This search goes through 11 crystals of three elements, one at a time, until one shows an effective hole mass of 0.678 mₑ within 0.030 mₑ. Method: r2SCAN+D3(BJ) in VASP. Known minimum direct gap of the candidates, taken from earlier calculations:

| candidate | minimum direct gap (eV) |
|---|---|
| MgSnO2 (Imma) | 2.174 |
| ScSiSe3 (R-3) | 1.593 |
| Bi5SbTe9 (Cm) | 0.625 |
| W3SeS5 (Cm) | 1.914 |
| ZrHfSe4 (P2/c) | 0.889 |
| Bi4Te3O3 (R3m) | 1.005 |
| Ga2TeSe (Cm) | 1.414 |
| W3MoS8 (P-6m2) | 1.541 |
| GaIn3Se4 (P3m1) | 0.781 |
| MgSn3O4 (P4mm) | 2.012 |
| Al2SeS (P-6m2) | 2.714 |

Earlier results for crystals of three elements show that those with a larger minimum direct gap mostly have a larger effective hole mass. This guides the choice.

Starting with ZrHfSe4: 0.544 mₑ. Since the value is too low, Bi4Te3O3 is tried next for its larger minimum direct gap of 1.005 eV. It gives 0.253 mₑ. Bi4Te3O3 breaks the rule of thumb: its result lies further from the target. The minimum direct gap does not settle everything, and the search continues. To raise the result, the next crystal has a larger minimum direct gap: Ga2TeSe, at 1.414 eV. Its calculation gives 0.444 mₑ. The last two results give a linear estimate of about 1.915 eV for the minimum direct gap. Among the remaining crystals W3SeS5 is closest, at 1.914 eV. It gives 0.673 mₑ. This is the crystal sought, and the search ends.